A wanted Young's modulus among crystals of space group Cmmm that contain oxygen: work so far

My aim is a crystal among 10 crystals of space group Cmmm that contain oxygen with a Young's modulus of 173.2 GPa, give or take 6.0 GPa. I run SevenNet-l3i5 calculations in SevenNet for one candidate after another.

Here are the known values of the mean nearest-neighbour distance for the candidates, taken from earlier calculations.

| candidate | mean nearest-neighbour distance (Å) |
|---|---|
| SnTeO4 | 2.13 |
| SrLi2TaNbO7 | 2.05 |
| TaRuO4 | 2.01 |
| NbRu3O8 | 1.99 |
| NbSiO4 | 1.84 |
| Zr2TiSiO8 | 1.90 |
| Zr2NbSiO8 | 1.92 |
| HfTi2NbO8 | 2.01 |
| HfSiO4 | 1.86 |
| PtRuO4 | 1.99 |

I used a trend from earlier results for crystals of space group Cmmm that contain oxygen. Those with a larger mean nearest-neighbour distance mostly have a lower Young's modulus.

First I calculated HfTi2NbO8, and the Young's modulus is 225.6 GPa.

Since the result is too high, I moved to SrLi2TaNbO7, whose mean nearest-neighbour distance is larger at 2.05 Å. The result is 174.6 GPa.

I therefore ended the search here, since this is the crystal I set out to find.